This page records a search for the share of Br replaced by Cl that brings the electronic permittivity of AgBr (rock salt) to 5.390 (tolerance 0.050), using PBE as implemented in VASP. Runs can be carried out at 0, 25, 50, 75 and 100 % and at no other settings.

The first run, at 0 %, gives 5.877.

With the first run at the outermost setting and its value too high, only settings on the opposite side are left to consider. The next run, at 50 %, gives 5.394.

The result is within the tolerance, so no further runs are needed. The search required two runs in total.